For K5AuAs2 (P6_3/mmc), the share of As replaced by P giving a density of 3.000 g/cm³ (within 0.020 g/cm³) is determined by a series of PBEsol runs in GPAW. No settings other than 0, 25, 50, 75 and 100 % were considered in the runs.

At 50 %, the first run yields 3.179 g/cm³.

This is too high, and the direction of the required change is not known from one run, so a second run is made at 25 %. It gives 3.271 g/cm³.

From the last two runs, a straight line suggests about 99 %. The closest setting available is 100 %, which yields 2.990 g/cm³.

This is within the tolerance, and the search is ended.